The question was which of 11 crystals of space group R3m had a transverse speed of sound of 3.2 km/s, within 0.1 km/s. The transverse speed of sound was calculated for one candidate at a time with PBEsol in GPAW. The table below lists the volume per atom of the candidates, as obtained in earlier calculations.

| candidate | volume per atom (Å³) |
|---|---|
| LiAuI2 | 32.4 |
| CsGeCl3 | 28.9 |
| GeS | 19.2 |
| BeCdSeS | 20.6 |
| CsGeBr3 | 32.9 |
| Ga2CS | 16.3 |
| Cs2TeBr3Cl3 | 33.7 |
| InCdBiTe | 35.8 |
| ScCdPS | 24.9 |
| AlInP2 | 22.8 |
| ZnSiCS | 13.9 |

Earlier results for crystals of space group R3m showed that those with a larger volume per atom mostly had a lower transverse speed of sound, and this guided the choice of candidates.

Starting with InCdBiTe, the transverse speed of sound was found to be 1.5 km/s. The result was too low. A candidate with a smaller volume per atom was therefore chosen, AlInP2 at 22.8 Å³, and it gave 3.2 km/s. With this result the crystal being looked for had been found, after two runs.